**Finding the biaxial strain in the (001) plane that gives FeNi (P4/mmm) a chosen density**

At what biaxial strain in the (001) plane does the density of FeNi (P4/mmm) come to 8.932 g/cm³, within 0.010 g/cm³? I answered this with PBEsol calculations in VASP 6.6.1. It should be said that runs could only be carried out at -1.5, -0.75, 0, +0.75 and +1.5 %, and no intermediate settings were considered.

The search began with a run at 0 %, giving 8.825 g/cm³. It is known that stretching a crystal usually lowers its density. As the result up to this point was too low, this pointed towards −1.5 %, which gave 8.963 g/cm³.

Since the target falls between the values at −1.5 % and 0 %, I tried −0.75 %, which lies between them, and it gives 8.893 g/cm³. Although 8.932 g/cm³ falls between the results for the adjacent settings −1.5 % and −0.75 %, neither result is within the tolerance, so no suitable setting was found. The best available is −1.5 %, which gives 8.963 g/cm³. A linear estimate between the two places the target at about −1.17 %.